The target is a volume per atom of 10.770 Å³ for Fe4CoNi3 (P4mm), within 0.020 Å³. We calculate with PBEsol in VASP to locate the biaxial strain in the (100) plane that gives it. Runs are available at 0, +1, +2 and +3 % and at no other setting.

We start at +1 % and obtain 10.912 Å³. It is known that stretching a crystal usually gives it more volume. As the present result is too high, the search continues with 0 % and finds 10.763 Å³. This falls inside the tolerance, and no further run is needed.